We want to find the strain along [001] under uniaxial stress at which Cu2O (Pn-3m) has a uniaxial stress of -0.336 GPa, within 0.040 GPa. To find it, we use calculations with PBE, carried out in GPAW 26.7.0. Calculations are available only at the following settings: -1.5, -0.75, +0.75 and +1.5 %.

Our starting point is +1.5 %, which gives 0.373 GPa.

The value so far is too high. Since more stretching needs more tensile stress, the next setting should lie on the side this indicates, so we try -0.75 %. It gives -0.179 GPa.

A linear estimate from the last two runs puts the target at about -1.39 %. The nearest setting we can use is -1.5 %, and it gives -0.350 GPa.

That is close enough to -0.336 GPa, and the search stops after three runs.